The search is for a crystal among 10 crystals with the wurtzite structure whose minimum direct gap is 1.2 eV within 0.3 eV. Calculations with r2SCAN+D3(BJ) in GPAW are done for one candidate at a time.

Values of volume per atom known from earlier calculations are listed below for each candidate:

<table>
<tr><th>candidate</th><th>volume per atom (Å³)</th></tr>
<tr><td>GaP</td><td>20.30</td></tr>
<tr><td>ZnSe</td><td>22.20</td></tr>
<tr><td>BN</td><td>5.85</td></tr>
<tr><td>CdSe</td><td>28.30</td></tr>
<tr><td>GaN</td><td>11.59</td></tr>
<tr><td>CdS</td><td>24.97</td></tr>
<tr><td>BAs</td><td>13.53</td></tr>
<tr><td>LiF</td><td>9.81</td></tr>
<tr><td>MgSe</td><td>25.91</td></tr>
<tr><td>CdTe</td><td>34.35</td></tr>
</table>

The choice was guided by a trend seen in earlier results for crystals with the wurtzite structure: a larger volume per atom mostly comes with a smaller minimum direct gap.

1. BN was calculated first and gives 9.0 eV.
2. To bring the result down, CdSe was tried, having a larger volume per atom of 28.30 Å³. It gives 1.1 eV.

The search therefore stops here, since this is the crystal that was sought.